## Finding the share of F replaced by O at which MgF2 (rutile) reaches a target maximum gap near the Fermi level

To answer at which share of F replaced by O the maximum gap near the Fermi level of MgF2 (rutile) reaches 5.7 eV within 0.2 eV, runs with HISS in the unnamed code are carried out. Structural relaxation had already been done with HSE06, and the calculations use those structures. Within this work, runs are possible at 0, 3.12, 6.25 and 12.5 % and at no other settings.

Starting at 0 %, the calculation gives 10.7 eV. A value that is too high at an end of the range leaves just one direction to go. So the search moves to 6.25 %. This run gives 6.0 eV. The direction was right but the step too small, so the run continues further at 12.5 %, which yields 5.6 eV. This is within the tolerance, so the search ends here.